**Searching among crystals of four elements for a set value of maximum zone-centre phonon frequency without LO shift**

We look for a crystal among 14 crystals of four elements whose maximum zone-centre phonon frequency without LO shift is 422.6 cm⁻¹, to within 20.0 cm⁻¹. Each candidate is calculated in turn, using PBE in GPAW. Earlier calculations give the volume per atom for every candidate. The following table lists them.

| candidate | volume per atom (Å³) |
|---|---|
| AlFeBi2O6 (R3) | 12.331 |
| Al2GaAsP2 (Imm2) | 21.891 |
| AlGaSbP (P3m1) | 25.150 |
| AlInAsP (R3m) | 24.844 |
| CdHgTeSe (Pmm2) | 33.182 |
| ScGaInN3 (P3m1) | 11.403 |
| ZnCdHg2S4 (Cm) | 24.867 |
| Ge2SnTe2Se (P3m1) | 28.185 |
| SnPb2TeS2 (P3m1) | 28.821 |
| MnZnSO (P3m1) | 16.791 |
| RbCd2AsS (I-4m2) | 32.993 |
| Cs2InCuBr6 (I4/mmm) | 34.926 |
| Hf2Si2SeS (P4mm) | 17.631 |
| Sr2InAgO4 (P4/mmm) | 18.139 |

Among crystals of four elements, a larger volume per atom mostly goes with a lower maximum zone-centre phonon frequency without LO shift. The search uses this rule to choose the next candidate.

The search begins with AlGaSbP, which gives a maximum zone-centre phonon frequency without LO shift of 365.3 cm⁻¹.

The target is higher than this result. A candidate with a smaller volume per atom is therefore chosen. AlInAsP, at 24.844 Å³, gives 364.5 cm⁻¹.

Against the trend, AlInAsP gives a result further from the target. The search goes on, with volume per atom as a guide but not a rule. Since the result was too low, we chose Al2GaAsP2, with a smaller volume per atom of 21.891 Å³. It gave 424.6 cm⁻¹.

The tolerance is met by this crystal. The search took three runs in total.